The pressure at which the lattice parameter c of MoC (P6_3/mmc) reaches 11.2066 Å, within 0.0040 Å, is sought by calculations with HISS in the unnamed plane-wave code. No settings other than 0, 4, 8 and 12 GPa were considered in the runs.

At 0 GPa, the first run yields 11.2332 Å. So far the value is too high. 4 GPa is tried next, since pressure usually shortens the lattice parameters. It gives 11.2052 Å. With this, the tolerance is satisfied. In total, two runs were made.